**Locating a wanted in-plane Young's modulus among sheets that contain bromine**

One candidate at a time, calculations with SevenNet-0 in SevenNet 0.13.0 determine the in-plane Young's modulus until one of 13 sheets that contain bromine gives 13.6 N/m within 3.0 N/m.

For each candidate, the mean nearest-neighbour distance is already known from earlier calculations:

| candidate | mean nearest-neighbour distance (Å) |
|---|---|
| MgBr2 | 2.6482 |
| CdBr2 | 2.8261 |
| LiBrO4 | 1.7211 |
| CaBr2 | 2.9300 |
| Hf2BrN2F | 2.2903 |
| BiBrO | 2.6413 |
| VBrO | 2.2043 |
| CrBrO | 2.1883 |
| Hf2BrN2Cl | 2.3627 |
| InBr | 3.0964 |
| Hf2IBrN2 | 2.4194 |
| SbBrO | 2.4902 |
| PbBr2 | 3.0823 |

Among sheets that contain bromine, a larger mean nearest-neighbour distance mostly goes with a lower in-plane Young's modulus, according to earlier results. The search uses this to choose candidates.

The first candidate is SbBrO. Its in-plane Young's modulus is 37.9 N/m. The result exceeds the target. The search moves to a larger mean nearest-neighbour distance and takes CdBr2 (2.8261 Å), which gives 18.1 N/m. By a linear estimate, the target corresponds to a mean nearest-neighbour distance of about 2.9024 Å. Of the candidates left, CaBr2 with 2.9300 Å comes closest and returns 17.2 N/m. Since the value lies above the target, the search picks PbBr2, whose mean nearest-neighbour distance of 3.0823 Å is larger. It gives 11.5 N/m. This matches the target of 13.6 N/m, and the search ends after four runs.